Which of 8 crystals that contain molybdenum has a mean nearest-neighbour distance of 1.828 Å, within 0.030 Å? To answer this, the mean nearest-neighbour distance of one candidate after another is calculated with MACE-MPA-0 in MACE 0.3.16. The mean atomic mass of each candidate is known beforehand and appears in the table below.

| candidate | structure | mean atomic mass (u) |
|---|---|---|
| MoAs | I4_1md | 85.4 |
| ReWMoO9 | P3m1 | 50.8 |
| CrMo7N8 | Pmm2 | 52.2 |
| CoMo | CsCl type | 77.4 |
| CrCd2MoO8 | I-4m2 | 41.7 |
| MoSn2 | P6_422 | 111.1 |
| Al10WMo | P312 | 45.8 |
| MoSiGe | C2/m | 65.6 |

Previous work on crystals that contain molybdenum indicates that a higher mean atomic mass usually accompanies a larger mean nearest-neighbour distance. This relation helps decide which candidate to try next.

For ReWMoO9, the first candidate, the result is 1.873 Å. Since the last result is too high, Al10WMo is chosen next for its lower mean atomic mass of 45.8 u. The calculation gives 2.734 Å. The calculation for Al10WMo did not follow the rule of thumb, as its result lies further from the target. The mean atomic mass is thus only a rough guide, and the search proceeds. As the result exceeds the target, we turn to a crystal with a lower mean atomic mass, namely CrCd2MoO8 (41.7 u), which yields 1.831 Å. This is the crystal the search was looking for, so no further candidates need to be checked.